### Screening crystals that contain copper for a wanted longitudinal speed of sound

The task is to find, among 13 crystals that contain copper, a crystal with a longitudinal speed of sound of 5.2 km/s, to within 0.1 km/s, calculating one candidate at a time with PBEsol in VASP. Here is the mean atomic mass for each candidate, known before we start:

```
candidate	structure	mean atomic mass (u)
CuAgRu	P3m1	90.83
InCd2CuS4	I-42m	66.43
TiCu4Pt	F-43m	82.86
CuIr	Pmmn	127.88
CdCu2SiTe4	I-42m	97.25
YIn2Cu3O6	C2/m	50.43
In2NiCu2Au	P3m1	102.07
TlCuTe2	P-4m2	130.78
Al2CuIr	P-6m2	77.43
ScAlCu2O4	P-3m1	32.88
LuInCu2	Heusler	104.22
CuScO2	R-3m	35.12
AlCuRh2	P4/mmm	74.09
```

What guides the choice is a trend in earlier results for crystals that contain copper: where the mean atomic mass is higher, the longitudinal speed of sound is mostly lower.

Beginning with CuIr, we get a longitudinal speed of sound of 4.8 km/s. We're below the target, so we pick LuInCu2, whose mean atomic mass of 104.22 u is lower. That gives 4.0 km/s. Contrary to the rule of thumb, LuInCu2 ends up further from the target. Clearly more than the mean atomic mass matters, but the search continues. We're below the target, so we pick AlCuRh2, whose mean atomic mass of 74.09 u is lower. That gives 5.9 km/s. Drawing a straight line through the last two points, the target should sit near a mean atomic mass of 85.19 u. The closest remaining candidate is TiCu4Pt, at 82.86 u, which gives 5.2 km/s. That matches the target of 5.2 km/s, so this is the crystal the search was after.